Matching a target minimum direct gap within crystals of space group Cm

Among 11 crystals of space group Cm, we look for a minimum direct gap of 1.4 eV within 0.1 eV, running rev-vdW-DF2 calculations in VASP for one candidate at a time. For each candidate, the volume per atom is already known from earlier calculations:

```
candidate,volume per atom (Å³)
ZnPbS2,24.68
GePb7O8,18.57
B3AsN2,10.55
Zr2Se3S,24.54
Ga6Se5S,24.41
W4TeSe6S,20.90
AlIn7Se8,29.39
W2Se3S,20.05
W2Mo2Te7S,24.56
ZnCdGe2O4,12.78
Sn4AsClF4,21.20
```

Earlier results for crystals of space group Cm show that those with a larger volume per atom mostly have a smaller minimum direct gap, and this guides the choice.

First we calculate W2Mo2Te7S and obtain 0.8 eV. Too low. We therefore turn to W2Se3S, whose volume per atom is smaller at 20.05 Å³, and obtain 1.4 eV. This crystal is the one the search looks for, so it ends here.